### CaMn2As2 (P-3m1): setting the band gap by adjusting the biaxial strain in the (0001) plane

The aim was a band gap of 0.16 eV for CaMn2As2 (P-3m1), within 0.01 eV, by adjusting the biaxial strain in the (0001) plane. All runs were rSCAN calculations in VASP. For the geometries, I used structures that had been relaxed with PBE beforehand. The set-up only allows runs at -1, 0, +1 and +2 %, so I can't check any intermediate values.

A first calculation at 0 % came out at 0.23 eV. That is above the target. To see which way the value moves, a second run was needed, and at +2 % it gave 0.36 eV.

Going by a straight line through the two most recent runs, the target should lie near −1.1 %. I used the nearest available setting, −1 %, which gave 0.16 eV. That falls within the tolerance, so no further runs were needed.